We ask at which pressure the minimum direct gap of GaAlN2 (P3m1) reaches 3.454 eV, within 0.020 eV. LDA calculations in GPAW 26.7.0 answer this. Structural relaxation was done separately, with PBEsol. Calculations are available only at 0, 3, 6, 9 and 12 GPa.

The first run, at 0 GPa, gives 3.020 eV. The search began at an end of the available settings. That result falls short of the target. The next candidate is 3 GPa, on the only side left. It yields 3.135 eV. The last two runs suggest, by a straight line, about 11.3 GPa. The closest setting we can use is 12 GPa. It yields 3.445 eV. It matches the target of 3.454 eV within the tolerance. No further runs are needed.